Finding the strain along [0001] under uniaxial stress that gives Ge3N4 (P6_3/m) a set band gap

Using PBE in VASP 6.6.1, we searched for the strain along [0001] under uniaxial stress giving a band gap of 1.37 eV for Ge3N4 (P6_3/m), to within 0.01 eV. Only the settings -1.5, 0, +1.5 and +3 % were accessible to the calculations.

The search began at 0 %, with a result of 1.59 eV. The value was above the target, and the direction was not yet known, so we tried +1.5 % next. This gave 1.51 eV. A straight line through the last two runs reached the target at about +4.1 %. The nearest available setting was +3 %, which gave 1.37 eV. The value was within the tolerance, which ended the search.